Target: a substitution energy of 4.61 eV, within 0.20 eV, among 12 gallium-doped crystals. Candidates are run one by one with MACE-MPA-0 in MACE 0.3.16.

For each candidate, the distance to the site's neighbours from earlier calculations is as follows.

```
candidate	crystal structure	defect	mean distance to neighbours (Å)
BN	zinc blende	Ga-doped, cell of 54 atoms	1.7850
ZnHgS2	P3m1	Ga-doped, cell of 36 atoms	2.3656
Ge	diamond	Ga-doped, cell of 32 atoms	2.4610
Al4CuPt	I422	Ga-doped, cell of 24 atoms	3.0019
In2Si2O7	Fd-3m	Ga-doped, cell of 44 atoms	1.9900
Cr3Ge2	P-6m2	Ga-doped, cell of 30 atoms	2.4110
Si2Ge3Sn	Cm	Ga-doped, cell of 24 atoms	2.4439
Zr2HfSiO8	I-4	Ga-doped, cell of 48 atoms	1.8695
ZnCuAgSiTe4	I-4	Ga-doped, cell of 32 atoms	2.6651
Mg2TiGeO6	R3	Ga-doped, cell of 40 atoms	2.0275
Al2In5Sb3As4	R3m	Ga-doped, cell of 42 atoms	2.6835
Nb2AlC	P6_3/mmc	Ga-doped, cell of 32 atoms	3.0014
```

Among gallium-doped crystals, a larger distance to the site's neighbours has mostly gone with a lower substitution energy in earlier results, and the choice follows this.

1. The first candidate is Ga-doped Si2Ge3Sn. Its substitution energy comes out at -0.25 eV.
2. Below the target. A smaller distance to the site's neighbours is tried with Ga-doped BN (1.7850 Å), which gives 4.58 eV.

With this result the search is complete: this crystal meets 4.61 eV.